Which of 11 crystals of space group R3m that contain tellurium has a density of 6.5 g/cm³, within 0.1 g/cm³? The density is calculated for one candidate at a time, with vdW-DF-C09 in SIESTA. Already available for all candidates: the mean atomic mass.

```
candidate    mean atomic mass (u)
ScGeSbTe4                   107.1
Al2TeSe                      65.1
SbAsTe2Se                   106.2
AlInTeSe2                    85.5
GeBi2Te2Se2                 129.1
Mg4SnTeSe4                   65.9
Hg4SnTeSe4                  136.5
In2TeSe                     109.1
GaSbTe2Se                   105.1
InSb3Te6                    124.6
InSbTeSe2                   104.4
```

Among crystals of space group R3m that contain tellurium, a higher mean atomic mass mostly goes with a higher density. This is known from earlier results. The search uses it to pick candidates.

Starting candidate: GaSbTe2Se, with 6.3 g/cm³. The result is below the target. In2TeSe has a higher mean atomic mass (109.1 u) and is tried next. It gives 5.6 g/cm³. In2TeSe went the wrong way. So the mean atomic mass alone does not decide the result. The search continues. Since the result is too low, the next candidate has a higher mean atomic mass. For InSb3Te6 (124.6 u), we obtain 6.5 g/cm³. This is the crystal that was looked for. The search ends here.